Among 11 crystals that contain gold, we want one with a formation energy of -2.17 eV/atom, accepting a deviation of up to 0.03 eV/atom. The candidates are run one by one with PBEsol in Quantum ESPRESSO 7.5.

Below is the mean atomic mass of each candidate, which is available before any of the new calculations.

```json
[
  {"candidate": "NiAuS2 (R-3m)", "mean atomic mass (u)": 79.95},
  {"candidate": "Zr2AuIrSn2 (R3m)", "mean atomic mass (u)": 134.84},
  {"candidate": "InAgAu4 (R3)", "mean atomic mass (u)": 168.43},
  {"candidate": "TiNi2Au (Heusler)", "mean atomic mass (u)": 90.56},
  {"candidate": "Cs3Rb3Au2Ge8 (Pmm2)", "mean atomic mass (u)": 101.88},
  {"candidate": "Cu3Au5Sn8 (P-3m1)", "mean atomic mass (u)": 132.82},
  {"candidate": "AuHgPbSb2 (Cm)", "mean atomic mass (u)": 169.66},
  {"candidate": "Zr2InAuO6 (Pmm2)", "mean atomic mass (u)": 59.02},
  {"candidate": "NiAu2PdSi4 (Pm)", "mean atomic mass (u)": 83.92},
  {"candidate": "NiAu3Sn4 (P-3m1)", "mean atomic mass (u)": 140.56},
  {"candidate": "AuPt3 (C2/c)", "mean atomic mass (u)": 195.55}
]
```

Within crystals that contain gold, earlier results link a higher mean atomic mass to a higher formation energy in most cases. This relation shapes the choice of candidates.

A first run for Zr2AuIrSn2 yields -0.77 eV/atom. Since the value is too high, we picked Zr2InAuO6, which has a lower mean atomic mass of 59.02 u. The result is -2.17 eV/atom. This crystal meets the target within the tolerance, so no further candidates were needed after two runs.